This section determines the pressure at which the band gap of BaF2 (fluorite) equals 6.943 eV to within 0.020 eV, using PBEsol calculations in GPAW. The set of settings at which runs are possible is limited to 0, 2, 4, 6 and 8 GPa.

The initial run is made at 0 GPa and yields 6.724 eV. The search began at an extreme of the available settings. The value obtained there was too low, which leaves only settings on one side. Of these, 2 GPa is taken next and gives 6.847 eV. A straight line through the last two runs reaches the target at about 3.6 GPa. The nearest available setting, 4 GPa, gives 6.952 eV. Since this is within the tolerance, the search terminates here, having required three runs.